## A search for a target volume per atom of CsGa7 (R-3m) by adjusting the strain along [1-100] under uniaxial stress

For CsGa7 (R-3m), the strain along [1-100] under uniaxial stress is varied until the volume per atom reaches 22.60 Å³ within 0.02 Å³, with each run calculated by PBEsol in GPAW. At settings other than -4.5, -3, -1.5 and 0 %, no runs could be done.

Starting at -1.5 % gives a value of 22.81 Å³. Up to this point the value was too high. It is known that stretching a crystal usually gives it more volume, so the search moved to -3 % and obtained 22.65 Å³. This moved toward the target without reaching it, so we go further to -4.5 %, which gives 22.54 Å³. The target of 22.60 Å³ lies between the results for -4.5 % and -3 %, which are neighbours among the available settings. Neither result is within the tolerance, so the search found no matching setting. The nearest is -3 % at 22.65 Å³, and linear interpolation puts the target at about -3.7 %.

All of these runs are collected in the following table in the order they were carried out.

| strain (%) | volume per atom (Å³) |
|---|---|
| -1.5 | 22.81 |
| -3 | 22.65 |
| -4.5 | 22.54 |